The task was to identify which of 11 films with (11-20) faces has an electron affinity of 3.5 eV within 0.1 eV. The electron affinity was computed successively for individual candidates with LDA in SIESTA 5.4.2.

Values of the band gap from earlier calculations are collected for all candidates in the following table.

| candidate | crystal structure | film | band gap (eV) |
|---|---|---|---|
| ZnHgTeSe(11-20) | P3m1 | 8.5 Å | 1.47 |
| Sc2SeC(11-20) | R3m | 5.6 Å | 0.90 |
| CaPbTeSe(11-20) | – | 9 Å, Se at the surface | 1.48 |
| Ge2PbTe3(11-20) | – | 13 Å, Pb at the surface | 0.45 |
| Ge3Sn(11-20) | P3m1 | 8.4 Å, H-capped | 1.22 |
| Hg2AsI(11-20) | R3m | 4.4 Å | 2.34 |
| GeTe(11-20) | R3m | 8.4 Å | 0.67 |
| InAs(11-20) | wurtzite | 6.4 Å | 1.00 |
| CdGe2Te3(11-20) | – | 13 Å, Cd at the surface | 0.45 |
| GaInSb2(11-20) | P3m1 | 6.7 Å | 0.49 |
| Al4PN3(11-20) | P3m1 | 4.9 Å | 1.40 |

Among films with (11-20) faces, a larger band gap has mostly been found together with a smaller electron affinity in earlier results, and the selection of candidates was guided accordingly. The search started with ZnHgTeSe(11-20), whose electron affinity comes out as 4.0 eV. Since the result is too high, Hg2AsI(11-20), whose band gap is larger at 2.34 eV, was calculated next, giving 3.5 eV. With the tolerance met, this crystal is identified as the one sought.